# Screening crystals that contain cadmium for a target effective hole mass

One of 14 crystals that contain cadmium is wanted whose effective hole mass is 0.866 mₑ within 0.030 mₑ. The effective hole mass comes from PBEsol runs in Quantum ESPRESSO, one crystal per run.

Table: band gap of each candidate, from earlier calculations.

<table>
<tr><th>candidate</th><th>structure</th><th>band gap (eV)</th></tr>
<tr><td>Ga2CdS4</td><td>spinel</td><td>1.412</td></tr>
<tr><td>Mg3CdH6F2</td><td>Amm2</td><td>2.565</td></tr>
<tr><td>ZnCd7Se8</td><td>P3m1</td><td>0.505</td></tr>
<tr><td>CdZnS2</td><td>P-4m2</td><td>1.357</td></tr>
<tr><td>CdZnS2</td><td>P6_3mc</td><td>1.265</td></tr>
<tr><td>Zn3CdHgSe5</td><td>Imm2</td><td>0.399</td></tr>
<tr><td>Mg3Cd2Te2Se3</td><td>R3m</td><td>0.510</td></tr>
<tr><td>Mg3Zn2CdTe6</td><td>P3m1</td><td>1.090</td></tr>
<tr><td>Mg2ZnCdTe4</td><td>Pm</td><td>1.229</td></tr>
<tr><td>ZnCdC2O6</td><td>R-3</td><td>3.240</td></tr>
<tr><td>Mg2Zn5CdO8</td><td>P1</td><td>1.018</td></tr>
<tr><td>Mg4CdSe3S2</td><td>I-4m2</td><td>1.966</td></tr>
<tr><td>Mg2CdC3N6</td><td>C2/m</td><td>2.828</td></tr>
<tr><td>Zn3CdTe4</td><td>P3m1</td><td>0.887</td></tr>
</table>

Earlier results for crystals that contain cadmium show that those with a larger band gap mostly have a larger effective hole mass. This guides the choice of candidates. The first candidate is Zn3CdHgSe5, with an effective hole mass of 0.116 mₑ. Since that is too low, Mg4CdSe3S2, with a larger band gap of 1.966 eV, is next. Result: 0.609 mₑ. Linear estimate: band gap ≈ 2.783 eV. Closest remaining candidate: Mg2CdC3N6, at 2.828 eV. Result: 1.008 mₑ. The linear estimate is a band gap of about 2.521 eV. Of the remaining candidates, Mg3CdH6F2 comes closest with 2.565 eV, and it gives 0.869 mₑ. That is the crystal sought. Search complete after four runs.